### The biaxial strain in the (001) plane required for a given product of resistivity and mean free path of TaC (rock salt)

For TaC (rock salt), the biaxial strain in the (001) plane is sought at which the product of resistivity and mean free path equals 6.799 ×10⁻¹⁶ Ω m², within 0.010 ×10⁻¹⁶ Ω m². Calculations with LDA, carried out in VASP, provide the answer. Calculations can be performed only at the following settings: -0.8, 0, +0.8 and +1.6 %.

The search begins at +1.6 %, where the value obtained is 7.002 ×10⁻¹⁶ Ω m². A value that is too high at the extreme setting used first confines the search to one side. Accordingly, the next run is made at 0 % and gives 6.903 ×10⁻¹⁶ Ω m². The previous step was in the correct direction but insufficient. Continuing to −0.8 % gives 6.795 ×10⁻¹⁶ Ω m². This result agrees with the target of 6.799 ×10⁻¹⁶ Ω m² within the tolerance, and the search ends after three runs.

The table below records each run in the sequence in which it was performed.

| strain (%) | resistivity × mean free path (×10⁻¹⁶ Ω m²) |
|---|---|
| 1.6 | 7.002 |
| 0 | 6.903 |
| −0.8 | 6.795 |